Calculations with mBJ in VASP, one candidate at a time, are used to find which of 15 crystals that contain arsenic has a band gap of 0.78 eV, allowing 0.05 eV. The geometry of each crystal came from an earlier relaxation with r2SCAN, a method other than the one used for the values here. What is known beforehand is the mean atomic mass of each crystal, listed in the table below.

| candidate | structure | mean atomic mass (u) |
|---|---|---|
| Ga3Sb2As | Imm2 | 88 |
| InAs | zinc blende | 95 |
| Al4Sb3As | Pmm2 | 69 |
| Al3Sb2As | Imm2 | 67 |
| Ga3SbAsP | Cm | 73 |
| Li9Sb2As | Immm | 32 |
| Al8Sb3As2P3 | Pm | 51 |
| AlIn2As3 | Imm2 | 80 |
| Sr4As2O | I4/mmm | 74 |
| Ga2AsN | Cm | 57 |
| AlIn3SbAsP2 | Cm | 79 |
| MgSiAs2 | I-42d | 51 |
| Sr3As2O8 | R-3m | 42 |
| Al3AsP2 | P-4m2 | 36 |
| Al4As3P | R3m | 45 |

Earlier results for crystals that contain arsenic offer a useful guide: among them, a higher mean atomic mass mostly goes with a smaller band gap. That pattern shapes the choice of which candidate to try.

The calculation begins with Li9Sb2As and returns 1.41 eV. That is too high, so the next candidate should have a higher mean atomic mass: Sr3As2O8, with 42 u. It gives 6.21 eV. Against expectation, Sr3As2O8 takes the value away from the target. The mean atomic mass alone cannot decide the matter, and the search goes on. Since the value is above the target, the search moves to a crystal with a higher mean atomic mass, namely InAs (95 u), which gives 0.55 eV. A straight line through the last two results puts the target at a mean atomic mass of about 93 u. Of the crystals left, Ga3Sb2As comes closest with 88 u, and it gives 0.78 eV. That is within the tolerance, so this crystal is the one the search was looking for, found after four runs.